## Which of the crystals of space group Cc comes closest to a target minimum optical phonon frequency?

Calculations with PBEsol in VASP 6.6.1, one candidate at a time, are used to find which of 11 crystals of space group Cc has a minimum optical phonon frequency of 72.38 cm⁻¹, within 5.00 cm⁻¹. For each candidate, the volume per atom is available from earlier calculations, as listed here.

| candidate | volume per atom (Å³) |
|---|---|
| HfSiN2O | 15.051 |
| BaPCl | 29.479 |
| In2S3 | 25.399 |
| SiGeSb2O | 23.732 |
| GaCuTeSe | 24.054 |
| Al3AsP2 | 21.243 |
| Al2GaAs3 | 22.852 |
| SiGeAs2O | 20.381 |
| SiGeN2O | 12.889 |
| CdPdO3 | 13.100 |
| Ti2N2O | 10.321 |

We can be guided by a trend seen before in crystals of space group Cc: those with a larger volume per atom mostly have a lower minimum optical phonon frequency.

Our first choice is Al3AsP2, which gives 85.19 cm⁻¹. Too high. We therefore choose SiGeSb2O, whose volume per atom is larger (23.732 Å³), and find 43.26 cm⁻¹. Drawing a straight line through the last two points, we expect the target near a volume per atom of 22.003 Å³. The closest remaining candidate is Al2GaAs3, at 22.852 Å³, which yields 62.38 cm⁻¹. At this point the search stops without a match. From the results so far and the rule that guided the search, the crystal we want should have a volume per atom between 21.243 Å³ and 22.852 Å³, yet none of the untried candidates falls in that range. The closest result came from Al2GaAs3, with 62.38 cm⁻¹.